At which strain along [001] under uniaxial stress does the band gap of ZrTi3O8 (C222) reach 2.30 eV, within 0.01 eV? We answer this with revPBE calculations in Quantum ESPRESSO. The geometries used here come from earlier relaxations with PBEsol. Runs can be performed at -3, -1.5, 0, +1.5 and +3 %, but not at any intermediate setting.

Our first run is at 0 % and gives 2.33 eV.

Too high so far. To see which way to move, we add a run at -1.5 %, giving 2.37 eV.

A straight line through the last two runs reaches the target at about +1.1 %. The nearest available setting, +1.5 %, gives 2.28 eV.

The target of 2.30 eV lies between the results for 0 % and +1.5 %, which are neighbouring settings, but neither is within the tolerance. The closest is +1.5 %, with 2.28 eV. A straight line between the two results reaches the target at about +0.9 %.